## Selection of a crystal with a target band gap from crystals that contain selenium

Among 14 crystals that contain selenium, the one with a band gap of 2.523 eV, within 0.100 eV, was sought. The band gap was calculated for one candidate at a time with r2SCAN in GPAW. The crystal structures had previously been relaxed with PBEsol.

For all candidates, the mean atomic mass is known in advance, as listed below.

\begin{tabular}{lrr}
\hline
candidate & structure & mean atomic mass (u) \\
\hline
Al2Se3 & Cc & 58 \\
Sc2ZrAs2SeS & Pmm2 & 63 \\
Cd4Te2SeS & P3m1 & 102 \\
Hg2TeSe & R3m & 152 \\
Mg3TeSeS & Imm2 & 52 \\
Zn3CdSe2S2 & Cmm2 & 66 \\
MgCd3Te2Se2 & Pm & 97 \\
MgZn3Se4 & I-42m & 67 \\
CdPbSe2O6 & Pm & 57 \\
ZnHgSe2 & P6\_3mc & 106 \\
Y2GaInSe6 & P-6m2 & 84 \\
Na2SnSe3 & P-1 & 67 \\
Pb2SeS & R-3m & 131 \\
HfSe2 & fluorite & 112 \\
\hline
\end{tabular}

For crystals that contain selenium, earlier results indicate that the band gap is mostly smaller where the mean atomic mass is higher. This was taken into account when the candidates were chosen.

The search was begun with Pb2SeS, for which 0.492 eV was obtained.

A crystal with a lower mean atomic mass was needed after this low value, and Y2GaInSe6, at 84 u, was calculated, giving 0.000 eV.

For Y2GaInSe6, the value departed from the target, showing that the mean atomic mass is not all that matters. The search went on. A crystal with a lower mean atomic mass was needed after this low value, and Mg3TeSeS, at 52 u, was calculated, giving 2.572 eV.

This crystal was therefore identified as the one sought, after three runs.